## Pressure as a means of setting the mean nearest-neighbour distance of Hf4CN2 (Cmme)

For Hf4CN2 (Cmme), the question is which pressure brings the mean nearest-neighbour distance to 2.220 Å, within 0.001 Å. This is answered by calculations with PBEsol in VASP 6.6.1. Runs are limited to 0, 2.5, 5 and 10 GPa, and no intermediate settings are available.

The first run, at 2.5 GPa, gives 2.214 Å.

So far the value is too low. It is known that pressure usually brings the atoms closer together. The search therefore moves to 0 GPa, which gives 2.220 Å. The deviation from the target is now within the tolerance. In all, two runs were made.